The aim is to find the strain along [0001] under uniaxial stress at which MgZrBi2 (R-3m) has a volume per atom of 26.781 Å³, to within 0.005 Å³. Calculations use PBEsol in GPAW 26.7.0. The choice of setting is limited to -1, -0.5, 0, +0.5 and +1 %.

We start at 0 %. The result is 26.755 Å³. The current result is too low. It is known that stretching a crystal usually gives it more volume. This points to +0.5 %, which gives 26.779 Å³. This is within the tolerance, so the search ends.